At which strain along [001] under uniaxial stress would the maximum zone-centre phonon frequency without LO shift of SnO2 (rutile) come to 738.0 cm⁻¹, within 0.4 cm⁻¹? This was determined by PBEsol calculations in VASP. The set of settings at which runs could be made was restricted to -2, -1, 0, +1 and +2 %.

The first run, at 0 %, gave 733.7 cm⁻¹. As the value fell short of the target and one run could not show the direction, a second run was made at +2 %. It returned 729.3 cm⁻¹. The last two runs, joined by a straight line, pointed to about -2.0 %. At -2 %, the closest available setting, the result was 737.9 cm⁻¹. With the result within the tolerance around the target of 738.0 cm⁻¹, the search was complete after three runs.